# Candidates among crystals that contain vanadium for a required elastic constant C44

An elastic constant C44 of 34.06 GPa, within 5.00 GPa, was sought among 12 crystals that contain vanadium by calculating one candidate at a time with MACE-MPA-0 in MACE. The following table gives the volume per atom of the candidates, taken from earlier calculations.

```json
[
  {"candidate": "Nb5VN6 (P-6)", "volume per atom (Å³)": 11.224},
  {"candidate": "VMo2N3 (P-6m2)", "volume per atom (Å³)": 9.650},
  {"candidate": "V2FeW (Heusler)", "volume per atom (Å³)": 13.393},
  {"candidate": "VMoP2 (P-6m2)", "volume per atom (Å³)": 13.837},
  {"candidate": "Ti3V2CN4 (R-3m)", "volume per atom (Å³)": 9.376},
  {"candidate": "V2MnCoAs2 (R3m)", "volume per atom (Å³)": 14.409},
  {"candidate": "TaVCo4 (F-43m)", "volume per atom (Å³)": 12.285},
  {"candidate": "V3Zn8Pt (P4/mmm)", "volume per atom (Å³)": 14.291},
  {"candidate": "V2Ni6Si3Ge (P3m1)", "volume per atom (Å³)": 11.754},
  {"candidate": "Li2VSe2 (P-4m2)", "volume per atom (Å³)": 21.370},
  {"candidate": "V7Ni (I4/mmm)", "volume per atom (Å³)": 13.036},
  {"candidate": "GdV2BiO8 (I-4m2)", "volume per atom (Å³)": 14.599}
]
```

The selection was guided by earlier results for crystals that contain vanadium, in which a larger volume per atom is mostly accompanied by a lower elastic constant C44.

For Li2VSe2, the first candidate, the calculation gave 11.40 GPa. As the value fell short of the target, GdV2BiO8, whose volume per atom is smaller at 14.599 Å³, was calculated next and gave 33.57 GPa. With this, the sought crystal was found after two runs in total.